## Which of the crystals of space group I-4 that contain nitrogen has the wanted shear modulus

I am looking for a crystal among 11 crystals of space group I-4 that contain nitrogen whose shear modulus is 35.5 GPa, within 2.0 GPa. Each candidate is calculated in turn with GFN1-xTB in tblite. For each candidate, the table below lists the volume per atom from earlier calculations.

```json
[
  {"candidate": "In4As2PN", "volume per atom (Å³)": 24.193},
  {"candidate": "HfSi5N8", "volume per atom (Å³)": 11.034},
  {"candidate": "HfSi4GeN8", "volume per atom (Å³)": 11.306},
  {"candidate": "Si5SnN8", "volume per atom (Å³)": 10.915},
  {"candidate": "Si5CN8", "volume per atom (Å³)": 9.473},
  {"candidate": "TiSi4GeN8", "volume per atom (Å³)": 10.662},
  {"candidate": "ZrSi4GeN8", "volume per atom (Å³)": 11.216},
  {"candidate": "Si4GePbN8", "volume per atom (Å³)": 11.649},
  {"candidate": "TiSi5N8", "volume per atom (Å³)": 10.400},
  {"candidate": "Si5PbN8", "volume per atom (Å³)": 11.348},
  {"candidate": "ZrSi5N8", "volume per atom (Å³)": 11.024}
]
```

Among crystals of space group I-4 that contain nitrogen, the volume per atom and the shear modulus have mostly moved in opposite directions in earlier results: where the volume per atom is larger, the shear modulus is usually lower. The search uses this as a guide.

I start with Si5PbN8, which gives 82.4 GPa.

Since the value is too high, a larger volume per atom is needed. In4As2PN has 24.193 Å³ and gives 18.0 GPa.

The result is below the target. I turn to a crystal with a smaller volume per atom, Si4GePbN8 (11.649 Å³), which gives 77.9 GPa.

Summary after three runs: the search found no crystal. With 35.5 GPa as the target, the search rule and the results in hand place the wanted volume per atom between 11.649 Å³ and 24.193 Å³, and no remaining candidate has a value there. The closest result was 18.0 GPa, for In4As2PN.